To find the pressure at which InBSbAs (Pmm2) attains a density of states near the Fermi level of 0.36 states/eV per atom, within 0.01 states/eV per atom, we performed a series of LAK calculations with VASP. Prior to these calculations, the crystal structures were relaxed with r2SCAN. Since runs are possible only at 0, 1.5, 3 and 4.5 GPa, the answer is restricted to these values.

At 4.5 GPa, the initial run gives 0.29 states/eV per atom. With the first run at the edge of the range giving too low a value, the search could continue in one direction only, and the run at 3 GPa then gave 0.31 states/eV per atom. From a linear estimate through the previous two runs, the target should lie at about −0.7 GPa. The closest setting that can be used is 0 GPa, and it gives 0.39 states/eV per atom. The straight line defined by the last two results crosses the target at approximately 1.1 GPa, so the next run was made at 1.5 GPa, the nearest available setting. It yields 0.36 states/eV per atom. The result is thus within the tolerance, and the search concluded after four runs in total.